The aim is to find, by calculation with LDA in CP2K, the thickness of a film with (010) faces for which the band gap of Zn4SeS3 (Cm) equals 3.08 eV within 0.04 eV. The structures used here are those obtained from a preceding relaxation with PBEsol. Calculations are available at 3.8, 5.8, 7.7 and 9.6 Å and at no other settings.

The search opens with a run at 9.6 Å, which gives 2.34 eV. The first run was placed at one end of the range of settings, and its result came out too low. Only settings on one side are left to try, so the search moves to 7.7 Å, which gives 2.48 eV. The change was right in direction but too small. A run at 3.8 Å, further along, yields 3.09 eV. Since this falls within the tolerance, the search is complete.